# Finding the strain along [110] under uniaxial stress at which Nb3Sb (Pm-3n) reaches a target volume per atom

To find the strain along [110] under uniaxial stress that brings the volume per atom of Nb3Sb (Pm-3n) to 18.587 Å³ (tolerance 0.010 Å³), we ran a series of PET-MAD-S 1.6 calculations in UPET. Only the settings -1, 0, +1 and +2 % are accessible in the present set of runs.

Starting from 0 %, we obtain 18.509 Å³.

At this stage the result was too low. It is known that stretching a crystal usually gives it more volume, so +2 % was chosen next, giving 18.671 Å³.

A straight line through the last two runs reaches the target at about +1.0 %. The nearest available setting, +1 %, gives 18.590 Å³.

The result agrees with the target of 18.587 Å³ within the tolerance, so the search stopped here.